This section follows a search for the biaxial strain in the plane normal to [111] at which the shortest interatomic distance of RbBr (rock salt) equals 3.432 Å within 0.003 Å, using PBEsol in the unnamed plane-wave code. Runs exist for -0.83, 0, +0.42 and +2.08 % and for no other settings, so the question has to be answered on this grid.

The first run, at -0.83 %, gives 3.414 Å. Our current result is too low. We know from physics that stretching a crystal usually moves its atoms apart. This points to 0 % as the next setting, and the calculation gives 3.422 Å. A linear estimate based on the last two runs places the target at roughly +1.04 %. At +0.42 %, the closest setting we can use, the result is 3.426 Å. That step was not large enough, although the direction was correct. At +2.08 %, further along, the result is 3.442 Å. The search therefore ends without a setting that reaches the target within the tolerance. The results for +0.42 % and +2.08 %, which sit next to each other in the range, bracket the target of 3.432 Å, but both lie outside the tolerance. The best we can report is +0.42 %, with 3.426 Å, and a linear interpolation places the target at roughly +1.04 %.